I had 13 films that contain hafnium and wanted one with an ionisation energy of 7.13 eV, give or take 0.20 eV. Using PBE in Quantum ESPRESSO, I calculated the ionisation energy for one candidate after another.

For each candidate, the mean nearest-neighbour distance is known from earlier calculations. Here are the values.

| candidate | crystal structure | film | mean nearest-neighbour distance (Å) |
|---|---|---|---|
| HfSiO4(110) | F-43m | 5.8 Å | 1.6925 |
| MgHf2IN3(110) | P4/mmm | 6.7 Å | 2.3072 |
| CaHfO2F2(11-20) | R3m | 7.4 Å | 2.0912 |
| HfTiO4(001) | C2/m | 13.0 Å | 1.9024 |
| SrHfCO(11-20) | R3m | 6.9 Å | 2.1981 |
| Y2HfO5(001) | Cmcm | 5.4 Å | 2.0745 |
| Hf2S3O(001) | P2_1 | 6.6 Å | 2.2118 |
| HfGeO4(100) | Cmmm | 6.6 Å | 1.8903 |
| Li2HfF6(11-20) | P-31m | 7.5 Å | 1.8978 |
| BaSrHf2O6(100) | I-42m | 11.7 Å | 2.1516 |
| HfO2(100) | Pca2_1 | 7.9 Å | 2.0092 |
| Li2HfN2(10-11) | P-3m1 | 5.0 Å | 2.0447 |
| HfTiSe4(010) | P2_1/m | 7.7 Å | 2.4713 |

In earlier results for films that contain hafnium, a larger mean nearest-neighbour distance is mostly paired with a lower ionisation energy. I used that pattern to decide which candidate to try.

I started with CaHfO2F2(11-20), which gives 5.68 eV. That is too low, so next comes a crystal with a smaller mean nearest-neighbour distance: HfTiO4(001), with 1.9024 Å. It gives 8.43 eV. By a straight line through the last two points, the target should lie at a mean nearest-neighbour distance near 1.9917 Å. I chose HfO2(100) (2.0092 Å) and got 7.05 eV. This is the crystal I was looking for, and the search ends after three runs.